# Data for Rb2SnF6 (P-3m1): minimum direct gap against biaxial strain in the (0001) plane

Calculations with PBE in GPAW 26.7.0 were used to determine the biaxial strain in the (0001) plane at which the minimum direct gap of Rb2SnF6 (P-3m1) reaches 5.237 eV, within 0.006 eV. No settings other than 0, +1, +2 and +3 % were considered in the calculations.

At 0 %, the first run yields 5.360 eV. A value that was too high was obtained in the first run, which used one of the two extreme settings. The remaining candidates all lay on one side, and +2 % was taken next. The result was 5.280 eV.

A linear estimate through the last two results gives about +3.1 %. The closest available setting, +3 %, is used next and yields 5.238 eV. This value lies within the tolerance, so the search was concluded after three runs.